The question for Li2O (antifluorite) is which biaxial strain in the (110) plane gives a volume per atom of 8.50 Å³ within 0.02 Å³. Runs with AM05 in VASP 6.6.1 settle it. The setting can take the values 0, +0.8, +1.6 and +2.4 %, and runs at intermediate settings are not possible.

The first run, at +1.6 %, gives 8.40 Å³.

The value so far is too low. Since stretching a crystal usually gives it more volume, the next run moves to +2.4 %. It gives 8.50 Å³. That meets the target of 8.50 Å³ within the tolerance. The search ends after two runs.